This section locates, by PET-OMat-S calculations in UPET, the strain along [0001] under uniaxial stress for which the mean nearest-neighbour distance of TiNbAlC (P-3m1) equals 2.324 Å within 0.001 Å. Calculations are available only at -4.5, -3, -1.5 and 0 %.

The first run, at 0 %, gives 2.332 Å.

It is known that stretching a crystal usually moves its atoms apart. As the result was too high, the search moved to −3 % and obtained 2.317 Å.

A straight line through the two most recent points meets the target near −1.6 %. The run at −1.5 %, the nearest possible setting, yields 2.324 Å.

The result meets the target of 2.324 Å within the tolerance, ending the search after three runs.

The runs described above are listed below in the order in which they were made.

```
strain (%)  mean nearest-neighbour distance (Å)
0                                         2.332
−3                                        2.317
−1.5                                      2.324
```